### Choosing the strain along [110] under uniaxial stress for a wanted minimum direct gap of AlN (rock salt)

The minimum direct gap of AlN (rock salt) should come to 5.690 eV, within 0.003 eV. Runs with PBEsol in Quantum ESPRESSO search for the strain along [110] under uniaxial stress that gives it. Calculations can be done at -3, -2, -1 and 0 % and at no other settings.

At 0 %, the first run gives 5.592 eV. The opening run took the outermost setting and fell short of the target. This leaves a single direction open. Moving to −1 % gives 5.641 eV. A straight line through the last two runs reaches the target at about −2.0 %. The nearest available setting, −2 %, gives 5.681 eV. Right direction, not far enough. Next is −3 %, which gives 5.698 eV. The search ends without a match. Of −3 % and −2 %, whose results enclose the target 5.690 eV, −3 % is closer with 5.698 eV, but still outside tolerance. A linear estimate places the target at about −2.5 %.